Progress on adjusting strain along [100] under uniaxial stress to bring the minimum direct gap of SrCa2Ti3O9 (Amm2) to a target value

The question for SrCa2Ti3O9 (Amm2) is at which strain along [100] under uniaxial stress its minimum direct gap reaches 2.61 eV, within 0.03 eV. We answer it with PBEsol calculations in VASP. The calculations can be done at -4.5, -3, -1.5 and 0 % and at no other settings.

At 0 %, the starting point, the result is 2.29 eV. The first run already used the setting at the end of the range, and its value came out too low. Only settings on one side remain, so the next run used −1.5 %, which gave 2.45 eV. A straight line through the last two runs reaches the target at about −3.0 %. The nearest setting available is −3 %, and it gives 2.63 eV. This result is inside the tolerance, so the search is complete.